Using PBEsol in Quantum ESPRESSO 7.5, we calculate the minimum direct gap of 11 films with (10-10) faces one by one until one reaches 1.87 eV within 0.08 eV.

Earlier calculations give the following mean nearest-neighbour distance for the candidates:

```
candidate         crystal structure    film  mean nearest-neighbour distance (Å)
ZnTe(10-10)                wurtzite   7.4 Å                               2.5654
AlP(10-10)                 wurtzite  10.0 Å                               2.3223
Al5GaN6(10-10)                 P31m  14.1 Å                               1.8656
Sn3Se2S(10-10)                P-3m1  14.4 Å                               2.7586
Ga3As2P(10-10)               P6_3mc   6.8 Å                               2.3672
Li3N(10-10)                  P6/mmm  12.5 Å                               2.0027
Cd3TeSe2(10-10)              P6_3mc   7.6 Å                               2.6214
AlN(10-10)                 wurtzite  10.8 Å                               1.8411
ScGa2InO6(10-10)              P-3m1   5.7 Å                               1.9422
SiO2(10-10)                     R32   4.6 Å                               1.6102
ZnSe(10-10)                wurtzite  10.3 Å                               2.3898
```

For films with (10-10) faces, earlier results link a larger mean nearest-neighbour distance mostly to a smaller minimum direct gap. The next candidate is chosen accordingly.

1. We start with ZnTe(10-10). Its minimum direct gap comes out as 1.78 eV.
2. Since the value is too low, we pick ZnSe(10-10), whose mean nearest-neighbour distance is smaller at 2.3898 Å. The result is 1.69 eV.
3. The result for ZnSe(10-10) runs against the rule of thumb, showing that mean nearest-neighbour distance is not the only factor. We continue. Since the value is too low, we pick AlP(10-10), whose mean nearest-neighbour distance is smaller at 2.3223 Å. The result is 1.84 eV.

This is the crystal that was looked for, and the search ends.